Problem: at which biaxial strain in the (0001) plane does the density of states near the Fermi level of ReMoSe2S2 (P-6m2) reach 0.453 states/eV per atom, to within 0.010 states/eV per atom? This is answered by calculations with optB88-vdW in VASP. Structural relaxation had been carried out beforehand with PBE+D3(BJ). The runs are restricted to 0, +1.2, +2.4 and +3.6 %, and no other settings are available.

The first run, at 0 %, gives 0.391 states/eV per atom. Since the first run was already at an end of the range and came out too low, all remaining settings lie on one side. +1.2 % is next and gives 0.455 states/eV per atom. This falls within the tolerance, which ends the search. Interpolation between the runs puts the exact value of 0.453 states/eV per atom at about +1.16 %.